Tuning the volume per atom of GePb (wurtzite) through the biaxial strain in the (11-20) plane

At which biaxial strain in the (11-20) plane does the volume per atom of GePb (wurtzite) come to 32.1 Å³, within 0.1 Å³? Calculations with PBEsol in Quantum ESPRESSO answer this. At present, the runs are limited to -0.75, 0, +0.75 and +1.5 %.

The search opens with a run at 0 %, which gives 31.4 Å³.

It is known that stretching a crystal usually gives it more volume. With the current value too low, the next setting is +0.75 %, and it gives 31.7 Å³.

A linear estimate from the previous two runs gives about +1.75 %. Next comes +1.5 %, the nearest available setting, with 32.1 Å³.

With the target of 32.1 Å³ met within the tolerance, the search ends.